Screening crystals of 5 elements for a target band gap

The question was which of these 13 crystals of 5 elements has a band gap of 0.45 eV, give or take 0.10 eV. I ran the candidates one by one with rVV10 in VASP.

Below is what earlier calculations give for the mean nearest-neighbour distance of each candidate.

| candidate | mean nearest-neighbour distance (Å) |
|---|---|
| BaCaGaRuO6 (F-43m) | 2.148 |
| Ag2C2SN2O (Pm) | 1.486 |
| Au2Bi2PNCl2 (R3m) | 2.511 |
| Na2C2SN2O (Pm) | 1.549 |
| H3C8NOF2 (P2_1/c) | 1.237 |
| BaCaInRuO6 (F-43m) | 2.172 |
| PH2C8SF3 (P-1) | 1.356 |
| H2C5S2BrN2 (P2_1/c) | 1.360 |
| Nb2WMoSe6S2 (Pm) | 2.544 |
| BaCaAlRuO6 (F-43m) | 2.106 |
| TiNb2SnSe4S4 (C2/m) | 2.569 |
| H9C12S2NO (P2_1/c) | 1.213 |
| SrCaHfAlO6 (F-43m) | 2.096 |

Among crystals of 5 elements, a larger mean nearest-neighbour distance mostly goes with a smaller band gap. That guides the choice here.

The first run was for Na2C2SN2O. It gave a band gap of 3.48 eV. The result was above the target. So I went to a larger mean nearest-neighbour distance and chose TiNb2SnSe4S4 (2.569 Å). That gave 0.00 eV. Drawing a straight line through the last two points gives a mean nearest-neighbour distance of roughly 2.437 Å. Au2Bi2PNCl2, at 2.511 Å, is the nearest one left. It gave 0.00 eV. Too low. Next was BaCaInRuO6, with a smaller mean nearest-neighbour distance of 2.172 Å. The result was 0.45 eV. This one fits, so I stopped here.